### Matching a target minimum direct gap in Si3N4 (P6_3/m) by varying the pressure

The pressure is sought at which the minimum direct gap of Si3N4 (P6_3/m) reaches 4.47 eV, within 0.01 eV. This is answered by calculations with PBEsol in GPAW 26.7.0. Calculations can be carried out at 0, 3, 6 and 9 GPa, and at no other settings.

A first run at 0 GPa gives 4.35 eV. Too low a value was returned by the first run. That run had been made at an extreme setting. For this reason the remaining candidates all lie on one side, and 6 GPa is taken next. The result is 4.43 eV.

A straight line through the last two results points to about 9.0 GPa. The closest available setting, 9 GPa, gives 4.47 eV. The tolerance is met, so no further runs are needed.